This section finds the strain along [110] under uniaxial stress that gives SiO2 (rutile) a density of 4.173 g/cm³. The tolerance is 0.007 g/cm³. PBEsol calculations in Quantum ESPRESSO are used. The choice of setting is limited to -2, -1, 0, +1 and +2 %.

The search begins at -1 %, which gives 4.262 g/cm³. The current result is too high. It is known that stretching a crystal usually lowers its density. This points to +1 %, which gives 4.195 g/cm³.

Drawing a straight line through the last two results gives about +1.7 %. At +2 %, the nearest setting, the result is 4.161 g/cm³. The target of 4.173 g/cm³ lies between the results for +1 % and +2 %, which are neighbouring settings. Neither result is within the tolerance. The closest is +2 %, with 4.161 g/cm³. A straight line between the two results reaches the target at about +1.6 %.